**Finding a crystal with the right maximum zone-centre phonon frequency without LO shift among crystals of space group P3m1**

We have 12 crystals of space group P3m1, and we want the one whose maximum zone-centre phonon frequency without LO shift comes to 403 cm⁻¹, give or take 20 cm⁻¹. Each candidate gets its own SevenNet-0 calculation in SevenNet.

Each candidate's bulk modulus is already known from earlier calculations, and the table collects them:

\begin{tabular}{lr}
\hline
candidate & bulk modulus (GPa) \\
\hline
InNi2CuBi & 73.49 \\
MgZn2Cd3O6 & 103.08 \\
WSiC2 & 229.70 \\
ScAl2GaN4 & 177.02 \\
Ta2VCN2 & 273.23 \\
CoNiPtSi6 & 162.57 \\
MgCuO2 & 109.08 \\
Al6AsP5 & 83.64 \\
B6Sb5As & 118.91 \\
AlGaB2N4 & 257.71 \\
MgMn5Se3S3 & 51.73 \\
TiCrC & 125.92 \\
\hline
\end{tabular}

We can use a trend from earlier results: among crystals of space group P3m1, the bulk modulus and the maximum zone-centre phonon frequency without LO shift mostly rise together. So when the maximum zone-centre phonon frequency without LO shift should be higher, we pick a candidate whose bulk modulus is higher.

1. The first candidate is ScAl2GaN4, which gives 781 cm⁻¹.
2. The result exceeds the target, so a lower bulk modulus is needed. InNi2CuBi has 73.49 GPa and gives 208 cm⁻¹.
3. A straight line through the last two results puts the target at a bulk modulus of about 108.72 GPa. Of the crystals left, MgCuO2 comes closest with 109.08 GPa, and it gives 513 cm⁻¹.
4. If we draw a straight line through the last two points, the target sits near a bulk modulus of 96.24 GPa. The nearest remaining candidate is MgZn2Cd3O6, at 103.08 GPa, which gives 548 cm⁻¹.
5. MgZn2Cd3O6 doesn't follow the rule of thumb, since its result lies further from the target. So there is more to it than the bulk modulus. As the value is above the target, Al6AsP5 is chosen next for its lower bulk modulus of 83.64 GPa, and it gives 413 cm⁻¹.

So this crystal is the one we wanted, and we are done.